## Selecting from crystals of space group I4/mmm that contain nitrogen by density

Question: which of 8 crystals of space group I4/mmm that contain nitrogen has a density of 9.41 g/cm³, within 0.20 g/cm³? The density is calculated for one candidate at a time with PBEsol in VASP.

Listed below, the mean atomic mass of every candidate, known beforehand.

| candidate | mean atomic mass (u) |
|---|---|
| TiRu2CN2 | 48.34 |
| Zr2TaC2N | 66.90 |
| KNa2BN2 | 20.65 |
| HfNb2CN2 | 67.39 |
| Ce2MnN2Cl2 | 62.01 |
| CrN | 33.00 |
| CuPb2N2 | 101.19 |
| Sc4GaN5 | 31.96 |

Among crystals of space group I4/mmm that contain nitrogen, those with a higher mean atomic mass have mostly had a higher density in earlier results. The choice follows this trend.

Run 1: Ce2MnN2Cl2. Result 6.42 g/cm³. A higher mean atomic mass should raise the result. Candidate CuPb2N2 (101.19 u) gives 10.18 g/cm³. The result is too high. The next candidate is HfNb2CN2, with a lower mean atomic mass of 67.39 u. It gives 10.17 g/cm³. A lower mean atomic mass should lower the result. Candidate Zr2TaC2N (66.90 u) gives 9.35 g/cm³. The target was 9.41 g/cm³, and this crystal meets it. Search stopped after four runs.